**Search over pressure for the density of Mg2Si (antifluorite)**

Search over pressure for Mg2Si (antifluorite). Goal: density = 2.13 g/cm³ within 0.01 g/cm³. Runs: PET-OMat-S, UPET 0.3.1. Runs are available only at 0, 1.5, 3 and 4.5 GPa.

Initial setting 0 GPa, result 1.97 g/cm³. Value so far is too low. Since pressure raises the density, the next setting is 1.5 GPa, which gives 2.03 g/cm³. A line through the last two results gives about 4.0 GPa. Nearest setting is 4.5 GPa, result 2.13 g/cm³. The result is close enough to 2.13 g/cm³. Search ends.